**Picking out one of the crystals that contain tin by its minimum direct gap**

Using the unnamed code with HSE06, I went through 12 crystals that contain tin one at a time to find one with a minimum direct gap of 0.98 eV, within 0.07 eV. Before these calculations, the structures had been relaxed with r2SCAN+rVV10. For reference, the mean atomic mass of each candidate, known beforehand:

| candidate | structure | mean atomic mass (u) |
|---|---|---|
| ZrSnS4 | P2/m | 56.4 |
| SnTe | Pnma | 123.2 |
| AlSnTe3 | P-31m | 105.7 |
| SnS | Cmcm | 75.4 |
| HfSnS4 | P2/m | 70.9 |
| SnHCl2 | P2_1/c | 47.7 |
| SnSe | Pnma | 98.8 |
| PtSnS4 | C2/m | 73.7 |
| SnS2 | R-3m | 60.9 |
| ZnSnSe2 | P-6m2 | 85.5 |
| PtSnS4 | P2/m | 73.7 |
| SnPS3 | Pc | 49.2 |

The choice leans on earlier results for crystals that contain tin, where a higher mean atomic mass has mostly meant a smaller minimum direct gap.

Candidate 1 is PtSnS4 (C2/m), with a minimum direct gap of 2.23 eV. That's too high, so next is a crystal with a higher mean atomic mass: AlSnTe3, at 105.7 u. It gives 1.33 eV. A straight line through the last two results puts the target at a mean atomic mass of about 118.1 u. Among the remaining candidates, SnTe comes nearest, at 123.2 u. It gives 0.99 eV. This result fits, so this crystal is the answer and the search ends.